The mean nearest-neighbour distance of Co3Ni2Pt (I4_1/amd) depends on the thickness of a film with (001) faces. We look for the thickness of a film with (001) faces that gives 2.505 Å, within 0.001 Å. For this we run EAM calculations in LAMMPS 22 Jul 2025. The runs are limited to 5.3, 10.5, 15.8 and 21 Å.

We start at 10.5 Å. The result is 2.514 Å. Too high so far. A single run cannot show the direction. We therefore try 5.3 Å, which gives 2.536 Å. The result drifted from the target. So we turn around and run at 21 Å. It gives 2.505 Å. The target of 2.505 Å is met at 21 Å, with 2.505 Å. In total we made three runs.